Tuning the band gap of HgI (I4/mmm) through the pressure

At what pressure does the band gap of HgI (I4/mmm) come to 0.78 eV, within a tolerance of 0.03 eV? This is settled by calculations at the LDA level in GPAW. All structures had been relaxed beforehand at the r2SCAN+D3(BJ) level. Calculations are, however, available only at 0, 1, 2 and 3 GPa, so the answer must be drawn from these settings alone.

Starting at 0 GPa, one obtains 1.32 eV. 1 GPa is taken next, because the first run, made at the outermost setting, returned a value that was too high and so left only one direction open. The value at 1 GPa is 1.05 eV. A linear estimate from the last two points places the target near 2.0 GPa, so the next run is at 2 GPa, the closest setting available. It gives 0.85 eV. Since the previous step fell short, the setting is advanced to 3 GPa, where the result is 0.68 eV. Between the neighbouring settings 2 GPa and 3 GPa the result passes through the target of 0.78 eV, but neither setting brings it within the tolerance. The nearest result is that of 2 GPa, namely 0.85 eV. Interpolating linearly, the target would be reached at approximately 2.4 GPa.

For reference, every run is gathered in the following table, arranged in the order in which it was made.

\begin{tabular}{lr}
\hline
pressure (GPa) & band gap (eV) \\
\hline
0 & 1.32 \\
1 & 1.05 \\
2 & 0.85 \\
3 & 0.68 \\
\hline
\end{tabular}